This section determines, by calculation with PBE in the unnamed code, the strain along [010] under uniaxial stress that gives CsLaZr2O6 (Amm2) a density of 6.123 g/cm³ to within 0.006 g/cm³. At settings other than -3, -2, -1 and 0 %, no runs could be done.

At -2 %, the first calculation yields 6.165 g/cm³. It is known that stretching a crystal usually lowers its density. With the current value too high, the search therefore moves to 0 %, where the result is 6.102 g/cm³. Drawing a straight line through the two most recent results gives an estimate of about -0.7 %. At the nearest available setting, -1 %, the value is 6.134 g/cm³. The search ends without a setting that satisfies the tolerance. The results for -1 % and 0 %, which are neighbours in the available range, enclose the target of 6.123 g/cm³. The closer one belongs to -1 % and equals 6.134 g/cm³. The linear estimate for the target is -0.7 %.